# Adjusting the minimum direct gap of ZnS (P6_3mc) by pressure

The aim is to find the pressure at which the minimum direct gap of ZnS (P6_3mc) reaches 2.34 eV, within 0.01 eV. This is determined by calculations with PBEsol in Quantum ESPRESSO. Runs can be carried out at 0, 1.5, 3 and 4.5 GPa only.

An initial calculation at 0 GPa yields 2.12 eV. At the extreme setting used first, the computed value is too low. The remaining settings lie on a single side, and 1.5 GPa is taken next. It gives 2.19 eV.

From the last two points, a linear estimate puts the target at roughly 4.7 GPa. Using 4.5 GPa, the nearest available setting, the calculation gives 2.34 eV. This result is within the tolerance, and the search ends after three runs.